Which of 10 crystals of space group Cm has a band gap of 1.60 eV, within 0.02 eV? We calculate the band gap one candidate at a time with GLLB-SC in GPAW 26.7.0. The calculations start from structures already relaxed with r2SCAN+D3(BJ).

The candidates and their known mean atomic masses:

```
candidate,mean atomic mass (u)
GaIn5Se4S2,85
Ga4TeSe3,80
Pt2Sn2SeS7,78
Ga8TeSe6S,74
W2MoSe2S4,83
ZrHfSe3S,90
WMo3Se6S2,84
HfPtSnS6,76
BiSbS3,85
WMoSe2S2,84
```

Earlier results on crystals of space group Cm guide the search. In that group, crystals whose mean atomic mass is higher mostly have a smaller band gap.

1. The first candidate is ZrHfSe3S, and its band gap comes out as 1.19 eV.
2. The result falls short of the target. Next comes WMo3Se6S2, whose mean atomic mass is lower at 84 u, and it yields 1.30 eV.
3. The value lies below the target, so the next candidate has a lower mean atomic mass: Pt2Sn2SeS7 at 78 u, giving 1.60 eV.

The result satisfies the target 1.60 eV, so the search ends here. It takes three runs.